# Dependence of the density of TaNb6N7 (R-3) on pressure

A search was made for the pressure that brought the density of TaNb6N7 (R-3) to 9.385 g/cm³, within 0.010 g/cm³, using calculations with r2SCAN in the unnamed plane-wave code. Runs were possible only at the following settings: 0, 3, 6 and 9 GPa.

The search began at 9 GPa, where the result was 9.468 g/cm³. The current value was too high, and because pressure raises the density, the search turned to the side this implied. At 6 GPa the result was 9.386 g/cm³. The value was within the tolerance, so the search concluded after two runs.